# A crystal with a chosen bulk modulus among crystals that contain silicon

For 12 crystals that contain silicon I look for a bulk modulus of 121.57 GPa, allowing 4.00 GPa. The bulk modulus is calculated in UPET with PET-MAD-S 1.6, one candidate after another. From earlier calculations, the candidates have the volumes per atom shown here.

| candidate | volume per atom (Å³) |
|---|---|
| TiWSiGe (Pmm2) | 15.13 |
| Si3GeSnC3 (Pmm2) | 13.51 |
| Si3Pb3N8 (R-3m) | 11.69 |
| SiGe6Sn5 (P31m) | 27.53 |
| Si3Ge4Sn (P-43m) | 23.09 |
| SiSnPb (Cm) | 31.80 |
| ZrTiTa4Si12 (P2) | 14.52 |
| Ta3SiGe4 (P-43m) | 24.04 |
| PdPtSi2 (P2_1/m) | 14.96 |
| MgAl2InSi2 (Pmn2_1) | 18.70 |
| RuSiGe (P4/nmm) | 15.13 |
| Ti8Si5Ge3 (P2/m) | 15.02 |

For crystals that contain silicon, earlier results show that a lower bulk modulus mostly comes with a larger volume per atom. This guides my choice among the candidates.

For PdPtSi2, the first candidate, the result is 156.61 GPa. Too high. I therefore pick MgAl2InSi2, whose volume per atom is larger at 18.70 Å³, and obtain 66.34 GPa. The result stays under the target, so the next candidate should have a smaller volume per atom. For Ti8Si5Ge3, with 15.02 Å³, I get 123.80 GPa. This crystal fits 121.57 GPa, and it ends the search after three runs.